The aim is a volume per atom of 13.327 Å³ for Co9S8 (Fm-3m), within 0.030 Å³. The biaxial strain in the (001) plane required is searched for with r2SCAN in VASP 6.6.1. Calculations are available for -2, -1, 0, +1 and +2 % only.

The first calculation, at 0 %, results in 13.488 Å³.

It is known that stretching a crystal usually gives it more volume. As the current value is too high, -1 % is run next and gives 13.322 Å³.

This result lies within the tolerance, so no further runs are made.